Using PBEsol in GPAW, we look for the biaxial strain in the (001) plane that brings the mean nearest-neighbour distance of Zn3CdSO3 (Pm) to 2.0340 Å, with a tolerance of 0.0004 Å. The available settings are limited to -0.75, 0, +0.75 and +1.5 %.

Starting at 0 %, the result is 2.0281 Å. Our current value is too low, and stretching a crystal usually moves its atoms apart. The search therefore moves to +0.75 %, which gives 2.0309 Å. Drawing a straight line through the last two results, we expect the target near +1.58 %. We take the closest available setting, +1.5 %, and get 2.0337 Å. That is within the tolerance, so the search ends here.